### Tuning ZnCdHgTe3 (P3m1) to a wanted volume per atom by varying the biaxial strain in the (0001) plane

The question is at which biaxial strain in the (0001) plane the volume per atom of ZnCdHgTe3 (P3m1) reaches 31.69 Å³, within 0.07 Å³. I answered it with PBEsol calculations in the unnamed code. The settings available are -3.6, -2.4, -1.2 and 0 %. No other values can be run.

At 0 % the result is 32.14 Å³. The value so far is too high. Since stretching a crystal usually gives it more volume, the next setting to try is -1.2 %, and that gives 31.66 Å³. That meets the target within the tolerance, and the search ends here. An interpolation between the runs puts exactly 31.69 Å³ near -1.12 %.